Target lattice parameter c of La2ScAlO6 (P4/mmm) and the corresponding pressure

This memo sets out a search for the pressure giving La2ScAlO6 (P4/mmm) a lattice parameter c of 7.6860 Å within 0.0030 Å, using PBEsol calculations in VASP 6.6.1. For this study, calculations are possible at 0, 1.5, 3 and 4.5 GPa and at no other setting.

We began at 1.5 GPa, which gives 7.7055 Å.

Because pressure usually shortens the lattice parameters, a value that is too high points towards 3 GPa. That setting is run next and yields 7.6864 Å. This is within tolerance of the target, so the search ends after two runs.